Among 13 crystals of space group R3m, we search for one with an effective hole mass of 0.387 mₑ within 0.050 mₑ, calculating each candidate separately with rev-vdW-DF2 in VASP 6.6.1.

Earlier calculations give the following values of band gap for the candidates.

| candidate | band gap (eV) |
|---|---|
| CdSnS2 | 0.822 |
| AgPO3 | 1.171 |
| Ge4SeS3 | 0.311 |
| GaIn3Se2S2 | 0.318 |
| BAsN2 | 1.339 |
| CuBiNCl | 0.325 |
| B2SeC | 0.521 |
| Al2SeS | 1.277 |
| Ga2BiBr | 0.546 |
| Mo4TeS7 | 0.865 |
| AgBiNCl | 0.739 |
| MoSe2 | 0.820 |
| W4TeS7 | 1.010 |

Earlier results for crystals of space group R3m show that those with a larger band gap mostly have a larger effective hole mass. This guides the choice of the next candidate. For CdSnS2, the first candidate, the result is 0.881 mₑ. Too high, then. Next is B2SeC, whose band gap of 0.521 eV is smaller, and it yields 0.364 mₑ. Here we have found the crystal in question, and no further run is needed.